### Finding the shear strain between [110] and [001] that gives BaSrTi2O6 (P4/mmm) a chosen band gap

Our goal: tune the shear strain between [110] and [001] until the band gap of BaSrTi2O6 (P4/mmm) comes to 3.502 eV, to within 0.010 eV. Each run is a GLLB-SC calculation done in GPAW. The geometry of each crystal comes from an earlier relaxation with PBE. Keep in mind that runs are possible only at 0, +2.25, +4.5 and +6.75 %, and at no other setting.

First we try 0 %. The result is 3.739 eV.

Starting at the edge of the available settings gave a value above what we want. Nothing lies past that edge, so the search can only continue inward, with +4.5 %. That run gives 3.606 eV.

A straight line through the last two runs reaches the target at about +8.0 %. The nearest setting we can use is +6.75 %, and it gives 3.501 eV.

This is close enough to 3.502 eV, and we can stop after three runs.